The minimum direct gap of BP (zinc blende) as a function of strain along [110] under uniaxial stress

At which strain along [110] under uniaxial stress does the minimum direct gap of BP (zinc blende) reach 4.14 eV, within 0.03 eV? I answer this question with calculations using HSE06@PBE in GPAW. The geometries come from an earlier relaxation with PBE. The available data are limited to the settings -3, -2, -1 and 0 %.

The first run, at 0 %, gives 4.30 eV.

I began at one end of the range of settings, and the result there was too high. All remaining candidates lie on the opposite side, so the second run uses -2 %. It gives 3.96 eV.

On a linear estimate from the last two runs, the target lies at about -0.9 %. The next run was therefore at -1 %, which is as close as the settings allow, and it gives 4.13 eV.

This meets the target of 4.14 eV within the tolerance, which concludes the search.